Which share of Ba replaced by Sr gives Ba2S3 (I4_1md) a volume per atom of 24.277 Å³, within 0.200 Å³, is the question here, and calculations with PBEsol in VASP settle it. Only the settings 0, 25, 50, 75 and 100 % enter the calculations, so the answer must come from among them.

At 75 %, the first calculation yields 25.179 Å³. The first value is too high, but the way down is not yet clear. A run at 25 % gives 26.586 Å³. The result moves away from the target. We turn to the other side, at 100 %, and obtain 24.144 Å³. With this result inside the tolerance, the search concludes.

The table below lists every run described above, in the order in which it was made.

<table>
<tr><th>share replaced (%)</th><th>volume per atom (Å³)</th></tr>
<tr><td>75</td><td>25.179</td></tr>
<tr><td>25</td><td>26.586</td></tr>
<tr><td>100</td><td>24.144</td></tr>
</table>